### Selecting among crystals that contain gallium by their band gap

Which of 12 crystals that contain gallium has a band gap of 0.298 eV, within 0.070 eV? The band gap was calculated for one candidate at a time with AM05 in SIESTA 5.4.2. All calculations start from structures relaxed with PBEsol. The mean atomic mass is available for all candidates and is tabulated here.

| candidate | structure | mean atomic mass (u) |
|---|---|---|
| GaSbAsN | Pmm2 | 70.1 |
| Cr6AlGa | Pm-3 | 51.1 |
| GaAlSb2 | P3m1 | 85.1 |
| GaIn2As3 | Imm2 | 87.4 |
| ZnGa6SiN8 | P-42m | 39.0 |
| GaIn3Se4 | I422 | 91.3 |
| AlGaInSb3 | Imm2 | 96.1 |
| ScAlGaInO6 | R3 | 35.2 |
| Ga2BP3 | I-4m2 | 40.5 |
| AlGaSe3 | R-3c | 66.7 |
| GaCuTeS | R3m | 73.2 |
| GaFeO3 | R32 | 34.7 |

In earlier results for crystals that contain gallium, crystals with a higher mean atomic mass have mostly shown a smaller band gap. This observation is used to choose among the candidates.

Starting with ScAlGaInO6, the result is 3.071 eV. To lower the result, a candidate with a higher mean atomic mass is needed. AlGaInSb3, at 96.1 u, gives 0.318 eV. This is the crystal that was looked for, and the search concludes after two runs.